# Locating the strain along [11-20] under uniaxial stress that yields a desired band gap for Al3GaO6 (R3)

The aim is a band gap of 4.80 eV (tolerance 0.01 eV) for Al3GaO6 (R3), to be reached by varying the strain along [11-20] under uniaxial stress. Calculations use PBEsol in Quantum ESPRESSO 7.5. The accessible settings are restricted to -2, -1, 0, +1 and +2 %.

The search begins at 0 %, with a result of 4.78 eV.

This is too low, and one run does not show which direction raises it. A second run at -2 % gives 4.86 eV.

The runs at -2 % and 0 % enclose the target. An intermediate run at -1 % returns 4.83 eV.

The search ends without a matching setting. Adjacent settings -1 % and 0 % bracket the target of 4.80 eV, yet both miss the tolerance. The nearer result belongs to 0 % (4.78 eV), and interpolation gives an estimate of about -0.4 %.